We want the thickness of a film with (100) faces at which VNi2 (Immm) has a density of states near the Fermi level of 1.54 states/eV per atom, give or take 0.01 states/eV per atom. The runs below use LDA in CP2K 2026.2. Before these calculations, the structures had been relaxed with a different method, r2SCAN. The settings available are 3.7, 5, 6.2 and 7.5 Å. No other values can be run.

The run at 6.2 Å is the starting point, and it yields 1.20 states/eV per atom. Too low, but a single run doesn't show the trend. A second run at 3.7 Å gives 1.56 states/eV per atom. Since 3.7 Å and 6.2 Å bracket the target, I tried 5 Å, which lies between them. That gives 1.54 states/eV per atom. The result is within the tolerance around the target, which ends the search after three runs.